Biaxial strain in the (0001) plane as a means of setting the mean nearest-neighbour distance of MoS2 (P6_3/mmc)

The aim is to identify the biaxial strain in the (0001) plane for which MoS2 (P6_3/mmc) exhibits a mean nearest-neighbour distance of 2.4117 Å within 0.0005 Å. The calculations employ MACE-MPA-0+D3(BJ) as implemented in MACE. In the present work, only the settings -0.5, 0, +0.5 and +1 % were accessible to calculation.

An initial calculation at -0.5 % yields 2.4055 Å. The current value is too low. As stretching a crystal usually moves its atoms apart, the appropriate next setting is 0 %, for which the calculation returned 2.4087 Å. From a linear estimate through the last two points, the target is expected near +0.47 %. We therefore run at +0.5 %, the closest available setting, and obtain 2.4118 Å. This falls within the tolerance, and the search is accordingly concluded.